At which strain along [001] under uniaxial stress does the band gap of ZrHfGe2O8 (I-4) come to 3.834 eV, within 0.008 eV? We answer this with PBEsol calculations in CP2K. Runs are available at -4.5, -3, -1.5 and 0 % and at no other setting.

A first calculation at 0 % gives 4.000 eV. The opening run at the edge of the range returns a value above the target. That leaves settings on one side only, and -3 % comes next, with a result of 3.948 eV.

The last step goes the right way but not far enough, so we continue to -4.5 %. It gives 3.833 eV. The value is close enough to the target, so the search concludes after three runs. Interpolation between the calculated points gives about -4.49 % for exactly 3.834 eV.